**The biaxial strain in the (11-20) plane that gives CoPd (P3m1) a chosen mean nearest-neighbour distance**

At which biaxial strain in the (11-20) plane does the mean nearest-neighbour distance of CoPd (P3m1) reach 2.579 Å? A deviation of 0.001 Å is allowed. The runs use SevenNet-0 in SevenNet 0.13.0. The settings at which a calculation may be performed are restricted to -1, 0, +1 and +2 %.

The search begins at 0 %. There the value is 2.575 Å.

So far the result was too low. It is known that stretching a crystal usually moves its atoms apart. That pointed to +1 % as the next setting. The run gave 2.577 Å.

Draw a straight line through the last two results. It meets the target near +2.0 %. The closest setting is +2 %, which gives 2.579 Å.

This is within the tolerance. The search ends here.